Finding a crystal with a target density of states near the Fermi level among crystals of two elements

Using PW91 in Quantum ESPRESSO, we compute the density of states near the Fermi level of 12 crystals of two elements one by one until a candidate reaches 0.74 states/eV per atom within 0.02 states/eV per atom. A preceding relaxation with PBEsol provides the crystal structures used here. The candidates and their known mean atomic mass are as follows.

| candidate | mean atomic mass (u) |
|---|---|
| TiAl2 (I4/mmm) | 33.94 |
| Si4C (R-3m) | 24.87 |
| ZrN (rock salt) | 52.62 |
| Mg3Sn (P6_3/mmc) | 47.91 |
| WN (wurtzite) | 98.92 |
| TaAl2 (I4/mmm) | 78.30 |
| LaPt (Cmcm) | 167.00 |
| Sn5Bi3 (R3m) | 152.56 |
| ZrHf9 (P-6m2) | 169.76 |
| ZrSi2 (Fddd) | 49.13 |
| AlAs (NiAs type) | 50.95 |
| Hf2N (rutile) | 123.66 |

For crystals of two elements, a higher mean atomic mass mostly goes with a higher density of states near the Fermi level in earlier results. We use this trend to choose the next candidate.

Our first calculation, for ZrN, gives 0.33 states/eV per atom. This is too low, so we turn to a crystal with a higher mean atomic mass: LaPt, with a mean atomic mass of 167.00 u, gives 0.73 states/eV per atom. This makes it the crystal sought, and the search stops here.